**Finding the pressure that gives InAlSb2 (P-4m2) the wanted lattice parameter c**

I wanted to find the pressure at which InAlSb2 (P-4m2) had a lattice parameter c of 6.19 Å, to within 0.01 Å, and ran LDA calculations in VASP 6.6.1 to find it. The set of settings open to calculation was 0, 2, 4 and 8 GPa, and nothing else.

I started at 0 GPa, which gave 6.28 Å. The result so far was too high, and pressure usually shortens the lattice parameters. That pointed to 2 GPa as the next setting, which gave 6.20 Å. Since that was close enough to 6.19 Å, no further runs were needed.